Screening crystals that contain potassium for a chosen value of band gap

I want to find which of 12 crystals that contain potassium has a band gap of 2.5 eV, within 0.1 eV. I calculate the band gap one candidate at a time with PBEsol in SIESTA. Earlier calculations give the following formation energy for the candidates:

| candidate | structure | formation energy (eV/atom) |
|---|---|---|
| K2La2Si3CO12 | Pm | -2.496 |
| K2La2SiC3O12 | Pm | -2.298 |
| KNaI2 | R-3m | -1.668 |
| K2PtS2 | Immm | -1.095 |
| KTiCuN2 | P-4m2 | -0.852 |
| K6ZnS4 | P6_3mc | -1.227 |
| KInF4 | I-4m2 | -2.535 |
| K4Na2MnCl8 | I4/mmm | -1.907 |
| K5SrCaP3 | I-4m2 | -0.591 |
| KNaNb2O6 | P4/mmm | -2.672 |
| K4ZnP2 | R-3m | -0.406 |
| KCu4S3 | P4/mmm | -0.459 |

Earlier results for crystals that contain potassium show that those with a higher formation energy mostly have a smaller band gap. I use this to guide the choice. The first candidate is K2PtS2, and its band gap comes out as 1.1 eV. The result is too low. Next is K4Na2MnCl8, whose formation energy is lower at -1.907 eV/atom, and it gives 2.5 eV. This is the crystal I was looking for.